# The Fermi velocity of TaC (rock salt) as a function of strain along [001] under uniaxial stress: locating the target

This part of the work searches over strain along [001] under uniaxial stress for TaC (rock salt) until its Fermi velocity matches 9.367 ×10⁵ m/s to within 0.010 ×10⁵ m/s, using LDA calculations in Elk. For the geometry, we relied on structures relaxed earlier with PBEsol. Only -1.5, 0, +1.5 and +3 % are open to us as settings for the runs.

The first run, at 0 %, gives 9.475 ×10⁵ m/s. Since the value is too high and one run can't show the direction, we checked +1.5 % as well, which gives 9.364 ×10⁵ m/s. That result falls inside the tolerance, which completes the search.